The task is to find the biaxial strain in the (0001) plane that gives GaInAs2 (R3m) a density of 5.026 g/cm³, to within 0.020 g/cm³. The runs use PBE in CP2K 2026.2. Calculations are available only at the following settings: 0, +1.5, +3 and +4.5 %.

A first calculation at 0 % yields 5.146 g/cm³.

The value so far is too high. Since stretching a crystal usually lowers its density, the next run moves to +1.5 %, which gives 5.030 g/cm³.

Here the result meets the tolerance, and the search ends.